Among 12 crystals that contain magnesium, I wanted to find one with a volume per atom of 22.110 Å³, allowing 0.600 Å³. Rather than calculating all of them, I computed the volume per atom with PBEsol in VASP for one candidate after another. To guide the search, I use the mean atomic mass, which is known for all candidates and given below.

| candidate | structure | mean atomic mass (u) |
|---|---|---|
| MgCd4Te3Se2 | I-4m2 | 101.5 |
| MgCrSi | C2 | 34.8 |
| MgHg7O8 | Cm | 97.3 |
| MgMn2GaNi4 | R-3m | 54.8 |
| Mg2ScAl3O8 | R-3m | 21.6 |
| Mg2HfTiO6 | I4mm | 37.1 |
| Mg3Ti2ZnSi2O12 | P1 | 24.1 |
| Mg6SO5 | P2/m | 21.5 |
| MgCd5S6 | P3m1 | 64.9 |
| MgZrN2 | Ima2 | 35.9 |
| Mg4CdO5 | I-4m2 | 29.0 |
| MgAlSi4 | P2/m | 27.3 |

Among crystals that contain magnesium, a higher mean atomic mass has mostly gone together with a larger volume per atom in earlier results, and I let this guide my choice.

The first candidate is MgMn2GaNi4, with a volume per atom of 12.031 Å³. Since the value falls short of the target, the next candidate should have a higher mean atomic mass. I chose MgHg7O8 (97.3 u) and obtained 16.153 Å³. This is too low, so I turned to a crystal with a higher mean atomic mass: MgCd4Te3Se2, whose mean atomic mass is 101.5 u. It gives 31.219 Å³. The search therefore ends without a match. Taken together with the rule I followed in choosing candidates, the results so far place the wanted crystal at a mean atomic mass between 97.3 u and 101.5 u, yet none of the candidates I have not tried falls in that interval. The nearest result came from MgHg7O8, at 16.153 Å³.